## Setting the thickness of a hydrogen-capped film with (111) faces so that Ge (diamond) has the required ionisation energy

Task: determine the thickness of a hydrogen-capped film with (111) faces for which the ionisation energy of Ge (diamond) equals 4.414 eV to within 0.010 eV, using PBEsol calculations in CP2K. We may carry out runs at 6.6, 9.8, 13.1 and 16.4 Å and at no intermediate or additional settings.

At 16.4 Å the result is 4.361 eV. Since the first run was already at an end of the range and came out too low, all remaining settings lie on one side. 13.1 Å is next and gives 4.408 eV. That is close enough to the target, so we stop here.